Dependence of the lattice parameter a of SiPbC2 (P-4m2) on share of Si replaced by Ge

This section determines the share of Si replaced by Ge for which the lattice parameter a of SiPbC2 (P-4m2) is 3.4580 Å within 0.0050 Å. All runs use PBE in Quantum ESPRESSO 7.5. Runs are available at 0, 25, 50, 75 and 100 % and at no intermediate or further settings.

The run at 100 % is the first and gives 3.4818 Å. With the first run at the edge of the range giving too high a value, the search could only move in one direction. 75 % was therefore used next and gave 3.4568 Å. This is sufficiently close to the target of 3.4580 Å, so the search ends after two runs.